This search targets a uniaxial stress of 2.95 GPa (within 0.60 GPa) for Sr3Ti2SnO9 (P4/mmm), varying the strain along [100] under uniaxial stress. All runs use MACE-MPA-0 in MACE 0.3.16. Runs can be performed at -2.4, -1.2, +1.2 and +2.4 %, but not at any intermediate setting.

We start at +2.4 %, which gives 5.37 GPa.
Given that more stretching needs more tensile stress, we step from a result that is too high to +1.2 %. There we find 2.85 GPa.
That result meets the target of 2.95 GPa within the tolerance, and we stop after two runs.